Finding a crystal with a target density of states near the Fermi level among crystals of space group Pm

The question is which of 14 crystals of space group Pm has a density of states near the Fermi level of 0.08 states/eV per atom, within 0.02 states/eV per atom. The density of states near the Fermi level was calculated for one candidate at a time, with PBEsol in GPAW 26.7.0. The table below gives the mean nearest-neighbour distance of the candidates, taken from earlier calculations.

```
candidate    mean nearest-neighbour distance (Å)
Si3Ge3SnC                                   2.20
Ti3MoSi4                                    2.46
PdPt2RuSi4                                  2.42
CoPtSiGe                                    2.33
Si2Ge3C3                                    1.85
CoPtIr2Si4                                  2.36
Co2PtIrSi4                                  2.30
Ag5Pt3                                      2.78
ZrHf3Si2Ge2                                 2.60
Zr2CoNiSi4                                  2.39
TiNiSiGe                                    2.41
Ti2NiPtSi4                                  2.45
Ti3Al4Pt                                    2.66
Zr2TiPdSi4                                  2.51
```

For crystals of space group Pm, previous results indicate that the mean nearest-neighbour distance and the density of states near the Fermi level tend to rise together: where the mean nearest-neighbour distance is larger, the density of states near the Fermi level is mostly higher as well. This informs the order of candidates.

The first candidate is ZrHf3Si2Ge2, with a calculated density of states near the Fermi level of 0.26 states/eV per atom.

The value is too high. Moving to a smaller mean nearest-neighbour distance, the next candidate was Zr2CoNiSi4, with 2.39 Å, and it gave 0.35 states/eV per atom.

The rule of thumb failed for Zr2CoNiSi4, whose result lies further from the target. Clearly the mean nearest-neighbour distance is not the only influence. Since the result is above the target, I chose a crystal with a smaller mean nearest-neighbour distance, namely Si3Ge3SnC (2.20 Å), which gave 0.17 states/eV per atom.

That is too high, so the next candidate should have a smaller mean nearest-neighbour distance: Si2Ge3C3, at 1.85 Å. It gave 0.07 states/eV per atom.

This is the crystal in question, and the search ends after four runs.